## Screening crystals of space group I-42d by minimum direct gap

The aim was to find, among 8 crystals of space group I-42d, one whose minimum direct gap is 0.5 eV to within 0.1 eV, calculating candidates one after another with PBE+D3 in CP2K.

For each candidate the formation energy is already known from earlier calculations:

```
candidate  formation energy (eV/atom)
GaAgTe2                         -0.27
SnSe2                           -0.28
SnTe2                           -0.07
MgSiAs2                         -0.34
ZnCl2                           -1.25
SnO2                            -1.19
KInSe2                          -0.96
LiInSe2                         -0.93
```

Earlier results for crystals of space group I-42d show that those with a higher formation energy mostly have a smaller minimum direct gap, which guides the choice among these candidates. The first candidate is SnSe2, whose minimum direct gap comes out as 1.1 eV. Too high, so a higher formation energy was needed next. SnTe2, with a formation energy of -0.07 eV/atom, yields 0.6 eV. That is close enough to the target, 0.5 eV, and the search ends with this crystal after two runs.